Finding the biaxial strain in the (001) plane that gives TiCoCu2 (P4mm) a desired mean nearest-neighbour distance

To find out which biaxial strain in the (001) plane gives TiCoCu2 (P4mm) a mean nearest-neighbour distance of 2.4961 Å, within 0.0009 Å, we carry out a series of MACE-MPA-0 calculations in MACE. Calculations are available only at the following settings: 0, +0.5, +1 and +1.5 %.

At 0 %, the first run gives 2.4783 Å. The value so far is too low. Since stretching a crystal usually moves its atoms apart, the next setting to try is +1 %, which gives 2.4902 Å. The last two runs, joined by a straight line, suggest about +1.50 %. We therefore try +1.5 %, the nearest available setting, which gives 2.4965 Å. That is close enough to the target of 2.4961 Å, and the search stops.

It is useful to see these runs side by side, so the table below repeats each of them in the order in which it was made.

| strain (%) | mean nearest-neighbour distance (Å) |
|---|---|
| 0 | 2.4783 |
| 1 | 2.4902 |
| 1.5 | 2.4965 |